Selecting among films that contain aluminium by electron affinity

Among 10 films that contain aluminium, one with an electron affinity of 4.369 eV, within 0.030 eV, is wanted. Calculations with PBEsol in VASP 6.6.1 treat one candidate at a time.

For each candidate, the band gap is already known from previous calculations. The table below shows these values.

| candidate | crystal structure | film | band gap (eV) |
|---|---|---|---|
| AlGa2InP4(010) | Cm | 3.9 Å | 1.9 |
| AlInO3(100) | C2/m | 18.9 Å | 2.5 |
| ScAl3In2N6(10-10) | P31m | 9.8 Å | 1.6 |
| Al4SbAsP2(11-20) | R3m | 8.0 Å | 0.8 |
| AlIn2Sb2P(11-20) | P3m1 | 6.5 Å | 0.4 |
| AlGaInAs3(010) | Imm2 | 4.1 Å | 1.3 |
| Al4InAs2P3(100) | Imm2 | 4.0 Å | 1.8 |
| Al2Ga2In2As3P3(100) | – | 8 Å, P at the surface | 1.0 |
| AlGaIn3As5(010) | Cm | 4.2 Å | 1.6 |
| Al2O3(0001) | R-3c | 10.8 Å | 4.8 |

Among films that contain aluminium, a larger band gap has in earlier results mostly gone together with a smaller electron affinity. The search draws on this tendency. We begin with AlIn2Sb2P(11-20), which gives 4.624 eV. The value lies above the target. A larger band gap is called for, and Al4SbAsP2(11-20), at 0.8 eV, gives 4.374 eV. The result falls within the tolerance around the target. This crystal is therefore the one looked for, found after two runs.